The task is to find the biaxial strain in the (001) plane at which the density of Ba2SnPbO6 (Fm-3m) reaches 7.679 g/cm³, within 0.020 g/cm³. We answer this with PBE calculations in VASP. Runs can only be done at the following settings: -2, -1, 0, +1 and +2 %.

The first run, at 0 %, gives 7.463 g/cm³. We know that stretching a crystal usually lowers its density. With the current value too low, that points towards -1 %, and the run there gives 7.571 g/cm³. The linear estimate from the last two runs is about -2.0 %. At -2 %, the nearest available setting, we get 7.679 g/cm³. This value is close enough to the target, and we stop after three runs.

Below is the full list of runs, kept in the order in which they were made.

| strain (%) | density (g/cm³) |
|---|---|
| 0 | 7.463 |
| -1 | 7.571 |
| -2 | 7.679 |